To establish the biaxial strain in the (001) plane at which the volume per atom of Zn2CdS3 (I-4m2) equaled 22.369 Å³ to within 0.030 Å³, a series of PBE calculations was run in Quantum ESPRESSO 7.5. Only the settings -2, -1, 0, +1 and +2 % were available for the calculations.

We started at 0 % and obtained 22.042 Å³. The next step followed from the fact that stretching a crystal usually gives it more volume. Given that the value so far was too low, +2 % was evaluated and produced 22.369 Å³. With this value within the tolerance, the search ended.